**Step by step: matching a target density among crystals that contain scandium**

Here we search among 9 crystals that contain scandium for a density of 6.226 g/cm³. A result within 0.100 g/cm³ counts as a match. We calculate the candidates one after another with LDA in CP2K. For each candidate, the mean atomic mass is already available. The table below lists it.

| candidate | structure | mean atomic mass (u) |
|---|---|---|
| ScAlN2 | I4_1/amd | 25 |
| ScAlN2 | Cmmm | 25 |
| ScAlN2 | R-3m | 25 |
| ScAl3N4 | Pm-3m | 23 |
| ScB5N6 | P-62m | 15 |
| Sc2GaInO6 | P-6m2 | 37 |
| Sc2InBiTe6 | Pm | 118 |
| ScCu3 | I4/mmm | 59 |
| Sc3InN4 | Pm-3m | 38 |

Earlier results for crystals that contain scandium show that those with a higher mean atomic mass mostly have a higher density as well. We can use this to guide our choice among the candidates.

We begin the search with ScAlN2 (I4_1/amd). The result is 4.311 g/cm³. Too low, so next comes ScCu3 with a higher mean atomic mass of 59 u, giving 7.392 g/cm³. The last two results define a straight line, and that line meets the target at a mean atomic mass of about 46 u. Of the remaining candidates, Sc3InN4, with 38 u, is the best match. It gives 5.617 g/cm³. Here the search stops without a result. If we follow the rule that guided it and look at the values gathered so far, the mean atomic mass we are after should be between 38 u and 59 u. No untried candidate sits inside those bounds. Of all the crystals we computed in three runs, Sc3InN4 came closest, with a value of 5.617 g/cm³.